The question here is which biaxial strain in the (110) plane gives LaRhGe3 (I4mm) an in-plane stress of 4.44 GPa, to within 0.50 GPa. Calculations with MACE-MPA-0, run in MACE, are used to answer it. Calculations are available only at the following settings: -3, -1.5, +1.5 and +3 %.

At −3 %, the starting point, the calculation gives −5.02 GPa. Because more stretching needs more tensile stress, a result that is too low tells us which side to search next. The protocol takes −1.5 % and obtains −2.44 GPa. From the last two results a linear estimate of +2.5 % follows. The nearest available setting to this is +3 %, which gives 4.45 GPa. The deviation from the target is now within the tolerance. The search therefore ends after three runs.